# Adjustment of the volume per atom of AlGaIn2O6 (Cm) by variation of the biaxial strain in the (001) plane

For AlGaIn2O6 (Cm), the biaxial strain in the (001) plane is to be found at which the volume per atom comes to 11.937 Å³, with a tolerance of 0.030 Å³. The runs are done with r2SCAN in VASP 6.6.1. Runs can be performed at the following settings only: -2, -1, 0, +1 and +2 %.

First, 0 % is tried. This gives 11.655 Å³.

Because stretching a crystal usually gives it more volume, a value that is too low indicates on which side the next setting should lie. The setting +1 % was taken and yielded 11.788 Å³.

From a straight line through the last two results, the target is expected near +2.1 %. The run is made at +2 % and gives 11.924 Å³.

With this, the target of 11.937 Å³ is met within the tolerance, and the search is ended.

For reference, all runs are collected below in the order in which they were made.

```
strain (%),volume per atom (Å³)
0,11.655
1,11.788
2,11.924
```